### Finding the share of Br replaced by I that gives Cs2Pb2Br3Cl3 (Pmmm) the wanted density

The question is at which share of Br replaced by I the density of Cs2Pb2Br3Cl3 (Pmmm) comes to 4.862 g/cm³, within 0.007 g/cm³. It is settled by LDA calculations run in the unnamed plane-wave code. We can run at 0, 33.3, 66.7 and 100 %, nothing in between.

The first run, at 0 %, gives 4.722 g/cm³. The first run used an extreme setting and gave a value that is too low, so only settings on one side remain. Next is 66.7 %, which gives 4.804 g/cm³.

Moving further in the same direction, to 100 %, gives 4.865 g/cm³. Target reached within the tolerance after three runs, so no further runs are needed. By interpolation between the runs, the setting for exactly 4.862 g/cm³ is about 98.4 %.